## Searching crystals of four elements for a target minimum direct gap

This memo tracks a search through 10 crystals of four elements for a minimum direct gap of 1.4 eV, within 0.1 eV. Each candidate is run separately with PBE in CP2K 2026.2.

The volume per atom for each candidate is already known from earlier calculations:

| candidate | structure | volume per atom (Å³) |
|---|---|---|
| RbKHgO2 | I4mm | 24.6 |
| Al4In3As3P4 | R3m | 24.4 |
| Ca2ScTaO6 | Pmm2 | 13.3 |
| KLaSn2O6 | Amm2 | 14.1 |
| Zr2SiGeO8 | I-4 | 10.5 |
| Al2Ga2Sb3P | P-4m2 | 27.8 |
| AlGa2AsP2 | I-4m2 | 21.9 |
| MgSnPb4Te6 | P-3m1 | 33.9 |
| Cs2TaNbO6 | P4/mmm | 14.2 |
| Y2ScTaO7 | Cmmm | 13.2 |

Among crystals of four elements, those with a larger volume per atom mostly have a smaller minimum direct gap, judging by earlier results. That shapes which candidate we try.

We start with AlGa2AsP2. Its minimum direct gap is 1.2 eV. Too low. Next is Cs2TaNbO6, whose volume per atom is smaller at 14.2 Å³, and it gives 1.4 eV. This is the crystal we were looking for, so the search stops after two runs.